Calculations with SevenNet-0 in SevenNet are used to find, among 15 crystals of the NiAs type, one whose density is 4.91 g/cm³ within 0.40 g/cm³. Candidates are taken one at a time.

For every candidate, the mean atomic mass is known in advance:

\begin{tabular}{lr}
\hline
candidate & mean atomic mass (u) \\
\hline
IrSn & 155.47 \\
TaN & 97.48 \\
PtSn & 156.90 \\
PtPb & 201.14 \\
CoS & 45.50 \\
MoAs & 85.44 \\
AlP & 28.98 \\
VSe & 64.96 \\
NiSe & 68.83 \\
MgTe & 75.95 \\
VP & 40.96 \\
CoCu & 61.24 \\
MoN & 54.98 \\
ZrS & 61.64 \\
CdS & 72.23 \\
\hline
\end{tabular}

In earlier results for crystals of the NiAs type, a higher density was mostly found where the mean atomic mass was higher. This relation, limited to crystals of the NiAs type, is used to select candidates. The search starts with IrSn, which gives 12.86 g/cm³. Since the result exceeds the target, MoN is chosen next for its lower mean atomic mass of 54.98 u. Its value is 8.97 g/cm³. The value is too high. A crystal with a lower mean atomic mass is taken next, VP (40.96 u), and gives 5.08 g/cm³. This crystal matches the target within the tolerance and is the one sought.